Finding a crystal of chosen electron affinity among films with (0001) faces

Among 8 films with (0001) faces, the task is to find a crystal whose electron affinity is 1.44 eV to within 0.06 eV. The electron affinity is calculated with rSCAN, in VASP 6.6.1, candidate by candidate. The geometries used were relaxed with PBEsol in advance.

The band gap of each candidate, from earlier calculations, is listed below.

| candidate | crystal structure | film | band gap (eV) |
|---|---|---|---|
| In2S3(0001) | R-3c | 8.8 Å | 2.2 |
| Al2O3(0001) | R-3c | 8.7 Å | 5.6 |
| Si2SO3(0001) | – | 7 Å, S at the surface | 3.4 |
| Si2SeO3(0001) | – | 7 Å, Se at the surface | 2.8 |
| SiO2(0001) | P3_221 | 10.9 Å | 4.3 |
| GeO2(0001) | P3_221 | 9.5 Å | 4.0 |
| Sc2O3(0001) | P-3m1 | 22.2 Å | 4.1 |
| Ga2O3(0001) | R-3c | 13.5 Å | 3.5 |

The choice is guided by earlier results for films with (0001) faces: where the band gap is larger, the electron affinity is mostly smaller. The first candidate is Ga2O3(0001), with an electron affinity of 3.86 eV. Too high, so the search moves to a larger band gap and takes Al2O3(0001), with 5.6 eV. The result is 1.43 eV. That matches the target of 1.44 eV within the tolerance, so this is the crystal looked for, found after two runs.